Search for the thickness of a film with (010) faces that brings the electron affinity of Ag2S (Cmcm) to 4.114 eV, within 0.030 eV, using PBE calculations in the unnamed plane-wave code. Only 3.7, 7.4, 11.1 and 14.8 Å can be run, and nothing else is available.

The first calculation, at 7.4 Å, comes out at 3.792 eV. That is below the target. With only one point the direction is unclear, so a second run at 11.1 Å, giving 4.126 eV. That meets the target of 4.114 eV within tolerance. No further runs needed.